We determine the share of Mo replaced by Ta at which Mo (bcc) has a volume per atom of 16.873 Å³. The tolerance is 0.100 Å³. Calculations use PBE as implemented in VASP. Calculations are available only at 0, 25, 50, 75 and 100 %.

The first run, at 100 %, gives 18.294 Å³. At the edge of the available range, the first setting gives a value above the target. The search is thus restricted to one side. Setting 50 % is tried next and yields 16.861 Å³. This agrees with the target within the tolerance, and the search ends. The exact value 16.873 Å³ corresponds to roughly 50.4 %, by interpolation between the runs.